# Volume per atom as a selection criterion for crystals of space group P6_3mc

Among 9 crystals of space group P6_3mc we look for a crystal whose volume per atom is 10.62 Å³ to within 0.60 Å³. Each candidate is calculated separately with PBEsol, using VASP 6.6.1.

The search is guided by the mean atomic mass, which is known for all candidates:

```
candidate  mean atomic mass (u)
LiCl                         21
PtS2                         86
C                            12
MgSe                         52
AlN                          20
KBr                          60
SiC                          20
CdF2                         50
LiF                          13
```

The choice is guided by a trend seen in earlier results for crystals of space group P6_3mc: where the mean atomic mass is higher, the volume per atom is mostly larger. We start with LiCl, which gives 20.14 Å³. The last value is too high. Choosing a lower mean atomic mass leads to LiF, with a mean atomic mass of 13 u, which gives 9.97 Å³. The last value is too low. Choosing a higher mean atomic mass leads to AlN, with a mean atomic mass of 20 u, which gives 10.47 Å³. With a result this close to 10.62 Å³, this crystal is the one looked for, and the search is complete.